Which of these 11 crystals that contain yttrium has an elastic constant C44 of 30 GPa, within 4 GPa? The elastic constant C44 is calculated with PET-OMAD-S in UPET, one candidate at a time. Earlier calculations have already provided the formation energy for all candidates. They are:

| candidate | formation energy (eV/atom) |
|---|---|
| YRh3B (Pm-3m) | -0.786 |
| YScN2 (I4_1/amd) | -1.928 |
| LuYTl6 (P4/mmm) | -0.254 |
| LuYBiAs (R3m) | -1.089 |
| LuYMg6 (P4/mmm) | -0.024 |
| Y2Sc3N5 (I4/mmm) | -1.940 |
| YOs4Sb12 (Im-3) | -0.108 |
| Y4HfN5 (I4/m) | -1.923 |
| YMg2PC (P4mm) | -0.467 |
| YGa2 (P6/mmm) | -0.714 |
| Y3ZnTlP4 (P-43m) | -0.757 |

Earlier results for crystals that contain yttrium show that those with a higher formation energy mostly have a lower elastic constant C44. This helps decide which candidate to try next.

A first calculation for YScN2 gives an elastic constant C44 of 125 GPa.

The result is above the target, so the next candidate should have a higher formation energy. YMg2PC, with -0.467 eV/atom, comes out at 53 GPa.

Since that is too high, we pick YOs4Sb12, whose formation energy is higher at -0.108 eV/atom. Its result is 33 GPa.

So this is the crystal we were looking for.